The aim was to find the biaxial strain in the (0001) plane for which the strain normal to the plane of Li14P2N6O3 (P-3) equals 0.774 % within 0.100 %. All runs used PET-OMat-S in UPET. Calculations are available only at the following settings: -2.4, -1.2, +1.2 and +2.4 %.

The search started at +1.2 % with a result of -0.678 %. Because a crystal that is stretched in a plane usually gets thinner across it, a value that is too low indicates on which side the target lies. The next run was therefore made at -2.4 % and yielded 1.472 %. A straight line through the last two runs reaches the target at about -1.2 %. The nearest available setting, -1.2 %, gives 0.710 %. The result is within the tolerance, so no further runs were required.

For reference, all calculations are collected below in the sequence in which they were carried out.

| strain (%) | normal strain (%) |
|---|---|
| 1.2 | -0.678 |
| -2.4 | 1.472 |
| -1.2 | 0.710 |